Finding the strain along [1-100] under uniaxial stress at which La2SeCl2F2 (R-3m) reaches a chosen band gap

For La2SeCl2F2 (R-3m), we look for the strain along [1-100] under uniaxial stress at which the band gap comes to 4.504 eV, allowing a deviation of 0.004 eV. Each run uses DD-r2SCANH+SOC in the unnamed plane-wave code. The crystal structures used here had previously been relaxed with r2SCAN+D3(BJ). Calculations are available only at the following settings: -2.4, -1.2, 0, +1.2 and +2.4 %.

The first run, at 0 %, gives 4.531 eV. This is too high. With one point we cannot tell which way to go, so a second run is made at -1.2 %. It gives 4.507 eV. Since this result is within the tolerance of the target, no further run is needed.